Pressure required for a given band gap of TiGeO4 (P-4m2)

Target: band gap of TiGeO4 (P-4m2) equal to 3.725 eV ± 0.006 eV, varying the pressure. Method: mBJ, run in VASP 6.6.1. All calculations use structures previously relaxed with PBE. Runs can be performed at 0, 2, 4 and 8 GPa, and at no other setting.

The search begins at 0 GPa, where the value obtained is 3.694 eV.

An extreme setting was used first and gave a value below the target. The search is thus confined to the settings on the opposite side, of which 2 GPa is taken next. It yields 3.722 eV. With this result the target of 3.725 eV is reached within the tolerance, and the search stops.